The target is an in-plane stress of -1.72 GPa for ZnS (P6_3mc), to within 0.20 GPa. The setting varied is biaxial strain in the (10-10) plane, and each run uses PET-MAD-S 1.6 in UPET 0.3.1. Calculations are available only at the following settings: -1.6, -0.8, +0.8 and +1.6 %.

At -0.8 %, the starting point, the result is -1.05 GPa.

Given that more stretching needs more tensile stress, and that the present result is too high, the search continues with -1.6 %. The value there is -2.16 GPa. The target of -1.72 GPa lies between the results for the neighbouring settings -1.6 % and -0.8 %, but neither result is within the tolerance. The closest is -1.6 %, with -2.16 GPa. A straight line between the two results reaches the target at about -1.28 %.